The pressure at which NiCu (Cmmm) has a lattice parameter b of 4.0907 Å (tolerance 0.0050 Å) is determined from a series of PBE calculations with Quantum ESPRESSO 7.5. Calculations are available only at 0, 3, 6, 9 and 12 GPa.

Run 1: 0 GPa, result 4.1628 Å. It is known that pressure usually shortens the lattice parameters. As the value so far is too high, the search continued with 3 GPa. The result was 4.1361 Å. By a linear estimate from the two latest runs, the target lies at about 8.1 GPa. The run is made at 9 GPa, the nearest possible setting, and gives 4.0884 Å. This satisfies the tolerance for the target value 4.0907 Å, and the search ends after three runs.

Runs are tabulated below in the sequence in which they were performed.

```
pressure (GPa),b (Å)
0,4.1628
3,4.1361
9,4.0884
```